Among 11 crystals that contain sulfur, we seek one with a formation energy of -0.32 eV/atom (within 0.04 eV/atom). Candidates are calculated singly, with r2SCAN in the unnamed code, until one meets this.

The mean atomic mass of each candidate is known already. The values are these:

```
candidate,structure,mean atomic mass (u)
Rb4Ni3Pd3S8,C2,60.76
AlGaS3,R-3,38.58
AlCuS2,P6_3/mmc,38.66
HgPbSeS,Pmm2,129.71
CdSO3,P2_1/m,38.49
GaCd2AgSe2S2,Fmm2,78.06
FeCu3Se2S2,P-42m,58.57
SnPbTeS,R3m,121.39
Zr2SbAs3S12,Pm,50.76
Sr2MgReS6,I4/m,57.81
HfSn3S8,R-3m,65.92
```

Among crystals that contain sulfur, a higher mean atomic mass has mostly gone together with a higher formation energy in earlier results, and this is used to choose among the candidates. Starting with Rb4Ni3Pd3S8, we obtain a formation energy of -0.89 eV/atom. The result is below the target. We therefore move to a higher mean atomic mass and take SnPbTeS (121.39 u), which gives -0.45 eV/atom. Since the value falls short of the target, the next candidate should have a higher mean atomic mass. This is HgPbSeS, at 129.71 u, which yields -0.31 eV/atom. This crystal meets the requirement, and the search is complete.